## Pressure and the lattice parameter a of Os (hcp)

We seek the pressure at which Os (hcp) has a lattice parameter a of 2.716 Å, within 0.001 Å. The answer comes from r2SCAN calculations in GPAW. The available settings are 0, 2.5, 5 and 7.5 GPa. No others can be used.

First, a run at 0 GPa. It gives 2.733 Å. The current result is too high. Because pressure usually shortens the lattice parameters, the search turned to 5 GPa, which gave 2.722 Å. A linear estimate from the last two runs points to about 7.7 GPa. We run the closest setting, 7.5 GPa, and get 2.716 Å. The result lies within the tolerance. No further runs are needed.